## A search among crystals with the cubic Laves structure for a given shear modulus

A search was undertaken among 8 crystals with the cubic Laves structure for a shear modulus of 37.5 GPa, within 1.0 GPa. Candidates are treated individually, with SevenNet-l3i5 in SevenNet.

The candidates and their mean nearest-neighbour distances, as known from earlier calculations, are summarised below.

```
candidate  mean nearest-neighbour distance (Å)
NbZn2                                   2.6683
SrAl2                                   3.0978
Li2Lu                                   3.0294
BaAl2                                   3.2029
Li2La                                   3.2047
CaAl2                                   2.9989
HfNb2                                   2.9201
LuAl2                                   2.8994
```

For crystals with the cubic Laves structure, a larger mean nearest-neighbour distance has mostly been accompanied by a lower shear modulus in earlier results. This relation is used to direct the search. The search started from CaAl2, for which the calculated shear modulus is 24.6 GPa. Since the value falls short of the target, the next candidate was chosen with a smaller mean nearest-neighbour distance. This is LuAl2, at 2.8994 Å, and the result was 37.3 GPa. The result matches the target of 37.5 GPa, so this is the crystal that was looked for.